**Searching among crystals that contain arsenic for a crystal with a chosen formation energy**

The aim is to find which of 12 crystals that contain arsenic has a formation energy of -0.62 eV/atom, within 0.03 eV/atom, calculating one candidate at a time with rVV10 in VASP 6.6.1. Earlier calculations already provide mean nearest-neighbour distance for all candidates, summarised in this table.

```
candidate,structure,mean nearest-neighbour distance (Å)
B4AsN3,Amm2,1.56
SiPbAs2,R3m,2.51
LuPbAsI2,P-6m2,3.07
Bi5AsTe3Se3,P3m1,3.04
AlB3As2N2,Pmm2,1.64
YPbAsI2,P-6m2,3.10
VSnAs2Cl2,P2/m,2.49
Al2InAs3,P3m1,2.70
AlBAs2,P-3m1,2.21
AsTeS2,P1,2.36
As2TeH4C,P2_1/c,1.63
Mg3Sb2As2P2,P-42m,2.70
```

For crystals that contain arsenic, earlier results indicate that formation energy mostly falls where mean nearest-neighbour distance is larger. The search uses this to pick candidates.

The first candidate is VSnAs2Cl2, with a formation energy of -0.53 eV/atom. Since the result is too high, Al2InAs3 is chosen next for its larger mean nearest-neighbour distance of 2.70 Å, and it gives 0.10 eV/atom. The result for Al2InAs3 moved away from the target, against the rule of thumb, so mean nearest-neighbour distance is not all that counts. The search goes on. Since the result is above the target, YPbAsI2 is chosen next for its larger mean nearest-neighbour distance of 3.10 Å. Its result is -0.64 eV/atom. This crystal is the one that was looked for, and the search ends here.